**On the biaxial strain in the (110) plane required for a given density of Ge (diamond)**

Calculations with Tersoff, performed in LAMMPS 22 Jul 2025, are used to determine the biaxial strain in the (110) plane at which Ge (diamond) attains a density of 5.20 g/cm³, to within 0.02 g/cm³. The set of settings at which calculations were possible is limited to -1.5, 0, +1.5 and +3 %.

A first run is made at 0 %, giving 5.33 g/cm³.

Given that the present result is too high, and given that stretching a crystal usually lowers its density, the appropriate next setting is +1.5 %. It gives 5.21 g/cm³.

The target is thus reached within the tolerance, and the search ends here.